The task is to find the biaxial strain in the (001) plane at which Si2GeSnO8 (Pm) has a minimum direct gap of 2.6 eV, allowing a deviation of 0.1 eV. To do so, we perform calculations with PBEsol in VASP. The available settings are limited to -2, -1, 0, +1 and +2 %, and the answer must be sought among these.

We begin at 0 % and obtain 2.3 eV. The result falls short of the target. With only one point, the right direction is unknown, so a second calculation follows at -1 %. It gives 2.4 eV.

A linear estimate from the last two runs places the target near -3.0 %. The closest setting we can use is -2 %, and there the result is 2.6 eV. The result meets the target of 2.6 eV within the tolerance, and no further runs are needed.

Each run mentioned in this section appears in the table below, in chronological order.

| strain (%) | minimum direct gap (eV) |
|---|---|
| 0 | 2.3 |
| -1 | 2.4 |
| -2 | 2.6 |